For MgZnO2 (P4/mmm), a band gap of 2.758 eV is wanted, with a tolerance of 0.030 eV. The biaxial strain in the (001) plane is changed from run to run, and the band gap is calculated each time with G0W0@PBE in ABINIT. A different method, PBEsol, had been used to relax the crystal structures before these calculations were made. For this question, the settings at which runs can be carried out are -3, -1.5, 0, +1.5 and +3 %, and no others.

The search is started at +1.5 %, where 2.957 eV is obtained. So far the value is too high. One run is not enough to show which way to go, so the calculation is repeated at 0 %, giving 3.163 eV. By a linear estimate through the last two points, about +2.9 % would be needed. The run is therefore made at +3 %, the nearest available setting, and gives 2.778 eV. The target is therefore met within the tolerance, and the search ends here after three runs.